# The strain along [001] under uniaxial stress at which Mg5Zn2O7 (I4/mmm) reaches a chosen volume per atom

We look for the strain along [001] under uniaxial stress that brings the volume per atom of Mg5Zn2O7 (I4/mmm) to 9.727 Å³, allowing a deviation of 0.010 Å³. Each run uses PBE in VASP. The available settings are -2.4, -1.2, 0, +1.2 and +2.4 %, and no other values can be run.

A first run is made at 0 %, and it gives 9.770 Å³.

It is known that stretching a crystal usually gives it more volume. Since the value so far is too high, this points the search toward -2.4 %, and that setting gives 9.680 Å³.

A linear estimate based on the last two runs gives about -1.1 %. Running at the nearest setting, -1.2 %, yields 9.724 Å³.

This meets the target of 9.727 Å³ within the tolerance, and the search ends.

To close, the runs are gathered in one table, kept in the order in which they were made.

```
strain (%)  volume per atom (Å³)
0                          9.770
-2.4                       9.680
-1.2                       9.724
```